A target ionisation energy among films with (11-20) faces

Which of 13 films with (11-20) faces has an ionisation energy of 5.425 eV, within 0.050 eV? The ionisation energy is calculated with PBE in VASP, one candidate at a time. From earlier calculations, the band gap is known for every candidate:

```
candidate            crystal structure                    film  band gap (eV)
B2SbP(11-20)                      P3m1                   8.7 Å            0.4
ZnSe(11-20)                   wurtzite                   8.1 Å            2.1
CdHgAsI(11-20)                     R3m                   4.6 Å            2.0
Al2GaIn2Sb5(11-20)                 R3m                   4.5 Å            1.2
Ga2In3Sb2As3(11-20)                R3m                   6.6 Å            0.4
Zn2TeSe(11-20)                     R3m                   8.4 Å            1.7
Ga2PN(11-20)                      P3m1                   3.6 Å            2.3
GaInSbP(11-20)                    P3m1                   8.5 Å            0.9
SiGeSn2(11-20)                    P3m1         8.6 Å, H-capped            0.9
Hg5Te2Se2S(11-20)                  R3m                   6.8 Å            0.7
AlH3(11-20)                       R-3c                   4.5 Å            3.0
SiGe5C2(11-20)                       –  7 Å, Si at the surface            0.2
ScInCdO4(11-20)                    R3m                   3.5 Å            1.9
```

In earlier results for films with (11-20) faces, band gap and ionisation energy mostly rise together. A candidate with a larger band gap is therefore expected to have a higher ionisation energy. The search starts with Al2GaIn2Sb5(11-20), which gives 4.946 eV. The result falls short of the target, so a crystal with a larger band gap follows. CdHgAsI(11-20), with 2.0 eV, gives 5.532 eV. The last two results, joined by a straight line, reach the target at a band gap of about 1.9 eV. Of those left, ScInCdO4(11-20) (1.9 eV) is closest. It gives 5.998 eV. ScInCdO4(11-20) goes against the rule of thumb: its result lies further from the target. The band gap alone does not decide. The search goes on. Since the value is too high, Zn2TeSe(11-20) is tried next for its smaller band gap of 1.7 eV. It gives 5.448 eV. This crystal meets the target of 5.425 eV, and the search ends after four runs.